Finding the strain along [001] under uniaxial stress that gives Si3Ge2SnC2 (Cm) a chosen mean nearest-neighbour distance

Calculations with GFN1-xTB in tblite seek the strain along [001] under uniaxial stress at which the mean nearest-neighbour distance of Si3Ge2SnC2 (Cm) equals 2.0780 Å, within 0.0004 Å. Runs can be made at -2, -1, 0, +1 and +2 % only.

The first run, at 0 %, gives 2.0806 Å. The result so far was too high. Since stretching a crystal usually moves its atoms apart, the next run used -2 %. It gave 2.0763 Å.

The last two runs define a straight line. It meets the target at about -1.2 %. The next run is at -1 %, the nearest setting. The result is 2.0783 Å. The value is within the tolerance of the target, so the search stopped.

Each run described above is listed below. The rows follow the order of the runs.

| strain (%) | mean nearest-neighbour distance (Å) |
|---|---|
| 0 | 2.0806 |
| -2 | 2.0763 |
| -1 | 2.0783 |